# Target minimum direct gap for Y2O3 (P-3m1): search over biaxial strain in the (11-20) plane

The aim is to find the biaxial strain in the (11-20) plane at which the minimum direct gap of Y2O3 (P-3m1) reaches 6.84 eV, within 0.02 eV. This is determined by calculations with PBE0@PBE in GPAW 26.7.0. The geometries used here had been relaxed with PBEsol. Calculations are available only at the following settings: 0, +1, +2 and +3 %.

Starting at +1 %, the calculation returns 6.98 eV. The result exceeds the target. To establish the direction, a second run is made at +3 %. It gives 6.70 eV. Linear estimation from the last two runs places the target near +2.0 %. The closest available setting, +2 %, gives 6.85 eV. This meets the target within the tolerance. In total, three runs were needed.

The table below lists all runs described above, in the order in which they were made.

| strain (%) | minimum direct gap (eV) |
|---|---|
| 1 | 6.98 |
| 3 | 6.70 |
| 2 | 6.85 |